## Looking through crystals that contain zirconium for a target volume per atom

The goal here is to find, among 14 crystals that contain zirconium, a crystal with a volume per atom of 21.49 Å³, within 0.20 Å³. Each candidate is calculated separately with PET-OMat-S in UPET.

Before the search begins, the mean atomic mass is known for every candidate. The table lists these values.

| candidate | structure | mean atomic mass (u) |
|---|---|---|
| ZrVO4 | P-4m2 | 34.4 |
| ZrTiWC | P-6m2 | 83.7 |
| Zr2InNi2 | P4/mbm | 82.9 |
| BaSrZrMnO6 | Pmmm | 46.7 |
| ZrHf5N6 | P2/m | 89.0 |
| ZrVCo4Si4 | C2/m | 49.0 |
| Zr2TaCo2Si3 | Cmc2_1 | 70.7 |
| ZrNi6Si3Ge3 | P-6m2 | 57.3 |
| Zr6GaSn | P-6m2 | 92.0 |
| Zr3Ta3C4 | P3m1 | 86.5 |
| ZrNbSi2O8 | I-4m2 | 30.7 |
| Zr2Hf2NbN5 | Cm | 70.2 |
| Zr2Ti2Si5Ge3 | C2 | 53.0 |
| ZrHfGeSnO8 | Pm | 49.1 |

For crystals that contain zirconium, a higher mean atomic mass has mostly gone together with a larger volume per atom in earlier results, and this helps us decide which candidate to try.

First, we calculate ZrVCo4Si4. The result is 13.03 Å³. Too low. The next choice is Zr6GaSn, with a higher mean atomic mass of 92.0 u, and it yields 21.62 Å³. This result meets the tolerance, so this crystal is the one we wanted.